This memo tracks a search over 10 crystals of space group F222. Target bulk modulus: 159.50 GPa, within 3.00 GPa. Runs use SevenNet-0 in SevenNet 0.13.0, one crystal at a time. Earlier runs already give the volume per atom for all candidates. See the table.

<table>
<tr><th>candidate</th><th>volume per atom (Å³)</th></tr>
<tr><td>TiWSi2Ge2</td><td>14.76</td></tr>
<tr><td>TiNbGe4</td><td>16.41</td></tr>
<tr><td>ZrVGe4</td><td>16.57</td></tr>
<tr><td>HfCoNiSi2</td><td>13.52</td></tr>
<tr><td>LuVGe4</td><td>17.31</td></tr>
<tr><td>Hf3Co4Ni2Si6</td><td>13.49</td></tr>
<tr><td>TiNbSi4</td><td>14.56</td></tr>
<tr><td>TiVGe4</td><td>15.47</td></tr>
<tr><td>TiVSi4</td><td>13.49</td></tr>
<tr><td>ScVGe4</td><td>16.53</td></tr>
</table>

In earlier results for crystals of space group F222, volume per atom and bulk modulus mostly move in opposite directions. A larger volume per atom points to a lower bulk modulus. The next candidate is picked on that basis. Run 1 is LuVGe4. The bulk modulus comes out at 88.57 GPa. Too low, so we look for a smaller volume per atom. TiNbSi4 has 14.56 Å³. It gives 152.36 GPa. Below target. Next candidate: HfCoNiSi2, whose volume per atom is smaller at 13.52 Å³. Result: 175.80 GPa. The search ends here without a match. The expected volume per atom lies between 13.52 Å³ and 14.56 Å³. This follows from the data collected and the rule used to pick candidates. The untried candidates all lie outside this range. TiNbSi4 came closest, with 152.36 GPa.